# Determining the biaxial strain in the (110) plane that yields a target minimum direct gap in InP (zinc blende)

The aim is to determine the biaxial strain in the (110) plane at which the minimum direct gap of InP (zinc blende) reaches 0.88 eV to within 0.02 eV. The question is addressed through calculations with r2SCAN in the unnamed plane-wave code. Runs were possible at -2, -1, 0, +1 and +2 % only, and the discussion below is confined to these settings.

The first calculation, at 0 %, gives 1.03 eV. Because the value is too high and one run does not show which way to move, a second setting, -1 %, is tried. The result there is 1.05 eV.

The previous step took the value further from the target. Reversing direction, a run at +1 % yields 0.88 eV. The result agrees with the target of 0.88 eV to within the tolerance, so no further runs are required.